## Finding a crystal with a set density among crystals of two elements

Goal: find among 11 crystals of two elements a crystal whose density is 2.47 g/cm³, within 0.50 g/cm³. Each candidate was calculated separately with PBEsol in VASP. We used the known mean atomic mass of the candidates, listed here.

```
candidate     structure  mean atomic mass (u)
MgAu2            I4/mmm                139.41
CoW7               Cmmm                168.23
ZrPb          CsCl type                149.21
CoCu             P4/mmm                 61.24
SrMg2          P6_3/mmc                 45.41
In2Pt3         P6_3/mmc                162.98
ScS           NiAs type                 38.51
In2Si      antifluorite                 85.91
TiO2             P6_222                 26.62
Al5Co            I4/mcm                 32.31
CaYb               Pmmn                106.56
```

We used a trend from earlier results for crystals of two elements: those with a higher mean atomic mass mostly have a higher density. For Al5Co, the first candidate, the result was 3.52 g/cm³. The value was above the target. We moved to a lower mean atomic mass and took TiO2 (26.62 u), which gave 2.24 g/cm³. This was the crystal we were looking for, so the search ended after two runs.